We seek, among 10 crystals that contain sodium, one with a formation energy of -2.26 eV/atom (tolerance 0.08 eV/atom). Candidates are calculated one by one with PBEsol in VASP. We begin with the volume per atom of each candidate, known from earlier calculations.

| candidate | structure | volume per atom (Å³) |
|---|---|---|
| NaTi2AsC | P4mm | 19.0 |
| NaLa2TaO6 | P2_1/c | 13.7 |
| NaLiFe2Bi2 | P4mm | 21.4 |
| Na2CuP | Cmcm | 19.2 |
| NaLaMg4P4 | P2/m | 21.9 |
| NaLiS2 | P-6m2 | 19.0 |
| NaAsCO | R3m | 29.8 |
| Na3Sc3Ga2N6 | P-6 | 13.2 |
| NaNb2HO6 | R3 | 11.8 |
| Na2SnAsCO7 | P2_1/m | 14.5 |

Among crystals that contain sodium, a larger volume per atom has mostly gone with a higher formation energy in earlier results, and we use this to choose.

We begin with NaTi2AsC, which gives -0.34 eV/atom.

Too high. We therefore take Na3Sc3Ga2N6, whose volume per atom is smaller (13.2 Å³), and obtain -0.61 eV/atom.

Since the value exceeds the target, we choose a smaller volume per atom: NaNb2HO6 (11.8 Å³), which gives -2.25 eV/atom.

This is the crystal we were looking for, so the search ends here.